**Setting biaxial strain in the (001) plane to reach a chosen minimum direct gap in LiYO2 (P2_1/c)**

This brief records a search for the biaxial strain in the (001) plane that brings the minimum direct gap of LiYO2 (P2_1/c) to 4.328 eV, to within 0.010 eV, using PBE as implemented in Quantum ESPRESSO. Results can be obtained at -2.4, -1.2, 0, +1.2 and +2.4 %. Intermediate or additional settings are not available.

The run at 0 % returns 4.215 eV.

Since the value is too low and the direction is not yet known, -1.2 % is tried next. The result is 4.274 eV.

From the last two runs, a linear estimate puts the target at approximately -2.3 %. The nearest setting that can be used is -2.4 %, which gives 4.329 eV.

The target is thereby reached within the tolerance, which ends the search after a total of three runs.